This search asks at which thickness of a film with (110) faces the band gap of Si2N2O (Cmc2_1) reaches 3.717 eV, within 0.010 eV. PBE+D3(BJ) calculations in GPAW answer it. The crystal structures come from an earlier relaxation with LDA. Runs exist only at the following settings: 4.7, 9.3, 14 and 18.7 Å.

The search begins at 14 Å, which gives 3.789 eV. The value lies above the target. A single run cannot tell the direction, so we try 4.7 Å next and obtain 3.494 eV.

Runs at 4.7 Å and 14 Å lie on either side of the target. The next run, at 9.3 Å between them, returns 3.713 eV. The target, 3.717 eV, is reached within the tolerance, and the search stops.